At what biaxial strain in the (001) plane does the minimum direct gap of Sr2HfSnO6 (I4/m) come to 4.2 eV (within 0.1 eV)? To find out, we ran PBEsol calculations in GPAW. The available settings are -3, -1.5, 0, +1.5 and +3 %, and no others can be run.

The first result, at −1.5 %, is 4.4 eV.

The value is too high, but one run does not show the direction. We try 0 % next and get 4.2 eV.

This is close enough to the target of 4.2 eV, which ends the search after two runs.